**Searching among crystals of four elements for a chosen effective electron mass**

Among 10 crystals of four elements, the aim is one with an effective electron mass of 0.310 mₑ, give or take 0.010 mₑ. The effective electron mass is calculated with PBE+D3(BJ) in GPAW for one candidate after another. Before these calculations, the crystal structures had been relaxed with PBEsol. Earlier calculations already give the minimum direct gap of each candidate, as the table shows.

```
candidate   structure  minimum direct gap (eV)
SiGeSn2O8         I-4                     1.50
K2Na2Cl2O      I4/mmm                     1.20
Mg2SnH2O5        Imm2                     2.47
LaAlGaSb3        P3m1                     0.44
MgZn6HgS8        P3m1                     1.16
MgZnCd2Te4         Cm                     1.13
KLi2AsO4        I-42m                     4.60
ZnCdSi2O6          R3                     3.14
MgZnAsF          P3m1                     1.08
AlGa2InS6          R3                     1.15
```

A useful pattern holds for crystals of four elements in earlier results: a larger minimum direct gap mostly comes with a larger effective electron mass. A calculation for AlGa2InS6 opens the search and yields 0.114 mₑ. Below the target, then. Next in line is ZnCdSi2O6, chosen for its larger minimum direct gap of 3.14 eV, and it gives 0.308 mₑ. This crystal fits, and the search ends here.